## Search for the pressure at which PI3 (R-3) reaches a given density

The search looks for the pressure that brings the density of PI3 (R-3) to 5.78 g/cm³ within 0.09 g/cm³, using CHGNet 0.3.0+D3(BJ) calculations in the chgnet package. Each run must use one of the following settings: 0, 2, 4 and 8 GPa.

Starting at 0 GPa, the result is 4.53 g/cm³.

It is known that pressure raises the density. As the value so far is too low, 2 GPa is chosen next and yields 5.24 g/cm³.

From a straight line through the last two results, the target lies near 3.5 GPa. At 4 GPa, the closest available setting, the result is 5.82 g/cm³.

This is within the tolerance, so the search ends.